Calculations with the unnamed code at the r2SCAN level are employed to determine the biaxial strain in the (001) plane at which the Drude plasma energy of CuAu (P4/mmm) equals 8.916 eV within 0.010 eV. The structures had been optimised beforehand with PBEsol, a different method from that of the present calculations. Only the settings 0, +0.5, +1 and +1.5 % are accessible to the calculations, which restricts the comparison to these points.

The search begins at 0 %, where the result is 8.757 eV. A value that is too low at the very end of the range leaves only the settings on one side to be tried, and the search accordingly moved to +0.5 %, where the result was 8.847 eV. The last two results, joined by a straight line, point to a setting of about +0.88 %. The nearest one, +1 %, gives 8.916 eV. As this result falls within the tolerance around the target of 8.916 eV, the search stopped at this point.

The runs described above are collected in the following table in the order in which they were carried out.

```
strain (%)  Drude plasma energy (eV)
0                              8.757
0.5                            8.847
1                              8.916
```